We seek the biaxial strain in the (001) plane at which the density of TiTaSiGe (Pmmm) comes to 8.96 g/cm³, within 0.02 g/cm³. Each run is a calculation with PBEsol in VASP. Only the settings -4.5, -3, -1.5 and 0 % can be computed.

Starting at 0 %, we obtain 8.83 g/cm³. At this stage the value is too low. Because stretching a crystal usually lowers its density, the search moves to -3 %. The result is 9.09 g/cm³. A linear estimate from the last two runs puts the target near -1.5 %. We run at -1.5 %, the closest available setting, and obtain 8.97 g/cm³. This lies within the tolerance. The search ends here.